I looked for the strain along [010] under uniaxial stress at which the density of Ti2WSi2Ge4 (C2) hits 7.70 g/cm³ (tolerance 0.01 g/cm³), using MACE-MPA-0 in MACE. Runs are only available at 0, +0.8, +1.6 and +2.4 %.

At +2.4 % the result is 7.57 g/cm³. The value is too low, and since stretching a crystal usually lowers its density, the next run uses +1.6 %. It gives 7.62 g/cm³.

The last two runs, joined by a straight line, put the target near +0.32 %. The closest available, 0 %, gives 7.70 g/cm³. That meets the target of 7.70 g/cm³ within the tolerance, so no further runs are needed.